The aim is to find the pressure at which the lattice parameter c of TiRuO3 (R3c) reaches 15.1404 Å, to within 0.0010 Å. This is answered with PBEsol calculations in GPAW. It should be borne in mind that the workflow permits runs at 0, 2.5, 5 and 7.5 GPa alone.

A first calculation at 0 GPa returns 15.1587 Å. It is known that pressure usually shortens the lattice parameters. With the present value too high, the search therefore moves to 5 GPa, which returns 15.1409 Å. With this the target of 15.1404 Å is met to within tolerance, and no further runs are needed.